Adjusting pressure to reach a set mean nearest-neighbour distance in Si (diamond)

This search looked for the pressure that brought the mean nearest-neighbour distance of Si (diamond) to 2.3238 Å, with a tolerance of 0.0030 Å, using r2SCAN+rVV10 in VASP 6.6.1. Calculations could be carried out only at 0, 2, 4, 6 and 8 GPa.

At 0 GPa, the first run gave 2.3518 Å. At this point the result was too high. It is known that pressure usually brings the atoms closer together. The search therefore moved to 4 GPa, which gave 2.3227 Å. The result lay close enough to the target of 2.3238 Å, so the search stopped here.